# Tuning the density of SnPb5Se2S4 (C2/m) by strain along [010] under uniaxial stress

This brief looks for the strain along [010] under uniaxial stress at which SnPb5Se2S4 (C2/m) has a density of 7.612 g/cm³, to within 0.006 g/cm³. The calculations use PET-OMAD-S and are run with UPET. For reference, the available settings are -3, -1.5, 0 and +1.5 %, and no others.

The first run, at -3 %, gives 7.663 g/cm³. A value that is too high calls for a change of setting, and stretching a crystal usually lowers its density. The next choice is 0 %, with a result of 7.600 g/cm³. The results at -3 % and 0 % fall on either side of the target. A run at -1.5 %, in between, gives 7.630 g/cm³. Between -1.5 % and 0 %, two adjacent settings, the result passes the target of 7.612 g/cm³ without landing within the tolerance. The nearer one is 0 %, which gives 7.600 g/cm³. A linear estimate places the target at about -0.6 %.